## Finding the biaxial strain in the (001) plane that gives Cd2HgS3 (I-4m2) a target in-plane stress

This search asks which biaxial strain in the (001) plane gives Cd2HgS3 (I-4m2) an in-plane stress of -0.47 GPa, within 0.08 GPa. The calculations are done with PET-OMat-S+D3(BJ) in UPET. Runs can be done at -2, -1, +1 and +2 %, but not at any setting in between or beyond.

The search begins at +2 %, with a result of 0.77 GPa. The value we have is too high, and we know that more stretching needs more tensile stress. That points us to -1 %. This run gives -0.44 GPa. This lies within the tolerance, and we stop here after two runs.